It is to be found which of 15 crystals of two elements reaches a minimum direct gap of 9.3 eV to within 0.3 eV. For this, PBE0 calculations in VASP are run on one candidate at a time. All calculations were performed on structures previously relaxed with PBE.

The following table gives the mean atomic mass, already known, for each candidate.

\begin{tabular}{lrr}
\hline
candidate & structure & mean atomic mass (u) \\
\hline
Na2S & antifluorite & 26.0 \\
GaAs & wurtzite & 72.3 \\
HfO2 & I4\_1/amd & 70.2 \\
MgTe & wurtzite & 76.0 \\
In2S3 & R-3c & 65.2 \\
Sc2S3 & C2/m & 37.2 \\
BeO & P4\_2/mnm & 12.5 \\
SnO2 & P3\_221 & 50.2 \\
HgS & P3\_221 & 116.3 \\
TiO2 & Pnma & 26.6 \\
BaO & rock salt & 76.7 \\
BaF2 & fluorite & 58.4 \\
MgF2 & rutile & 20.8 \\
ZnSe & zinc blende & 72.2 \\
MgF2 & Imma & 20.8 \\
\hline
\end{tabular}

In choosing candidates, use is made of earlier results for crystals of two elements, in which a smaller minimum direct gap was mostly found where the mean atomic mass was higher.

A first calculation was made for SnO2, giving 4.1 eV. Since the result was too low, BeO was chosen next for its lower mean atomic mass of 12.5 u. A value of 9.7 eV was obtained. That is too high, so the next candidate should have a higher mean atomic mass: MgF2 (Imma), with a mean atomic mass of 20.8 u. It gives 9.3 eV. The result matches the target, 9.3 eV, and this crystal is accepted. The search is completed after three runs.